One candidate at a time, the longitudinal speed of sound of 13 crystals of space group F222 is calculated with PET-OMat-S in UPET until one comes to 8.571 km/s within 0.200 km/s. Known values of mean atomic mass for all candidates are as follows.

```
candidate   mean atomic mass (u)
TiNbSi4                     42.2
LaFePdGe2                   89.3
TiVSi4                      35.2
TiWSi4                      57.3
HfTiSi2Ge2                  71.3
NbMoSi2Ge2                  65.0
VSiGe                       50.6
ZnCdSb4                    110.8
TiTaSi4                     56.9
VMoSi2Ge2                   58.1
TiWSi2Ge2                   72.2
ZnCdP4                      50.3
ZnCdBi4                    169.0
```

In crystals of space group F222, as earlier results show, a lower longitudinal speed of sound mostly accompanies a higher mean atomic mass. The search uses this as a guide.

Candidate one is ZnCdP4: 4.662 km/s. The result falls short, so a lower mean atomic mass is tried: TiVSi4, at 35.2 u, gives 8.545 km/s. That matches the target of 8.571 km/s within the tolerance, so this is the crystal looked for, found after two runs.